# Which of the crystals with the cubic perovskite structure has the wanted effective electron mass?

Out of 13 crystals with the cubic perovskite structure, which one has an effective electron mass of 0.233 mₑ (within 0.010 mₑ)? To find out, we calculated the effective electron mass for the candidates one after the other, using MS2 in GPAW.

From earlier calculations we already know the band gap for every candidate. These values are shown here:

```
candidate,band gap (eV)
BaSnO3,1.24
PbZrO3,2.40
BaZrO3,3.50
HfSnO3,1.74
KMgF3,7.76
SrHfO3,4.02
TlPbI3,1.22
KZnF3,3.91
SnPbO3,2.03
CaHfO3,4.00
HfPbO3,2.45
BaTiO3,2.12
KCdF3,3.29
```

To pick candidates, we used a trend from earlier results for crystals with the cubic perovskite structure. There, a larger band gap mostly comes with a larger effective electron mass.

For BaSnO3, our first candidate, we get an effective electron mass of 0.171 mₑ. The value is below the target, so we picked SnPbO3, which has a larger band gap (2.03 eV). Its result is 0.264 mₑ. A straight line through the last two results puts the target at a band gap of about 1.77 eV. Of the candidates left, HfSnO3 comes nearest (1.74 eV), and it gives 0.238 mₑ. That is close enough, so this is the one.